Films that contain iridium: search by density of states near the Fermi level

Among 11 films that contain iridium, one with a density of states near the Fermi level of 0.80 states/eV per atom (tolerance 0.03 states/eV per atom) is wanted. Candidates are calculated singly with r2SCAN in VASP.

Previous calculations provide the mean nearest-neighbour distance of every candidate, as listed below.

| candidate | crystal structure | film | mean nearest-neighbour distance (Å) |
|---|---|---|---|
| Al3Ir(11-20) | R-3m | 7.2 Å | 2.56 |
| CuIr(11-20) | R-3m | 8.0 Å | 2.55 |
| Al2RhIr(110) | P4/mmm | 8.4 Å | 2.54 |
| IrRu3(100) | Imm2 | 6.8 Å | 2.57 |
| Ti2NiIrSi2(100) | Pmn2_1 | 7.4 Å | 2.37 |
| PdIrGe2(010) | Pmc2_1 | 6.2 Å | 2.45 |
| PdIrGe(100) | P4/nmm | 7.7 Å | 2.45 |
| Ta2NbIr(110) | Heusler | 6.8 Å | 2.72 |
| IrSi2(111) | fluorite | 16.4 Å | 2.43 |
| NiIrSi2(100) | Pmn2_1 | 6.9 Å | 2.29 |
| IrMo(001) | Pmma | 14.4 Å | 2.70 |

The choice of candidate follows a trend seen in earlier results for films that contain iridium: a larger mean nearest-neighbour distance mostly comes with a higher density of states near the Fermi level.

1. The first candidate is Al3Ir(11-20), with a density of states near the Fermi level of 0.48 states/eV per atom.
2. That is too low, so a crystal with a larger mean nearest-neighbour distance comes next: IrMo(001), with a mean nearest-neighbour distance of 2.70 Å. It gives 0.82 states/eV per atom.

This is the crystal the search was looking for.